## Minimum direct gap across crystals of space group C2: search for a target value

The task was to identify, among 13 crystals of space group C2, a crystal with a minimum direct gap of 2.17 eV ± 0.20 eV. I calculated candidates one by one using mBJ in VASP. Structural relaxation was done separately, with PBEsol, before these runs. For every candidate, the mean atomic mass was known beforehand. It is listed below.

```
candidate    mean atomic mass (u)
ScGaSi2O7                    25.7
Zn6TeSe3S2                   68.4
Ti2CO6                       22.6
Cd6TeSe3S2                   91.9
V2AuSbO7                     48.4
Si2Ge3PbN8                   42.4
ScInSi2O7                    29.8
Ga2Cu2SeS3                   55.2
SnCO4                        32.5
Hf2CO6                       51.7
Si2Ge3SnN8                   36.1
ScAlSi2O7                    21.8
Al3InHg2Se8                  87.8
```

Among crystals of space group C2, earlier results indicate that a higher mean atomic mass usually comes with a smaller minimum direct gap. This tells me which candidate to try. Starting candidate: Si2Ge3PbN8, result 2.44 eV. The result is above the target. Next came V2AuSbO7, with a higher mean atomic mass of 48.4 u, which gave 1.99 eV. This is the crystal the search was meant to find, and no further candidates need checking.